Calculations with PBEsol, performed in the unnamed plane-wave code, were used to establish at which biaxial strain in the (100) plane the mean nearest-neighbour distance of MnCoNiPd (Pmm2) came to 2.4722 Å within a tolerance of 0.0020 Å. Only the settings 0, +0.75, +1.5 and +2.25 % were accessible to the calculations.

At +1.5 %, the initial calculation yielded 2.4856 Å. The current value was too high, and because stretching a crystal usually moves its atoms apart, the search turned to the side this implied. At 0 % the result was 2.4599 Å. A linear estimate from the last two runs placed the target near +0.72 %. The run was made at the closest available setting, +0.75 %, and gave 2.4731 Å. As this was within the tolerance, the search stopped at that point.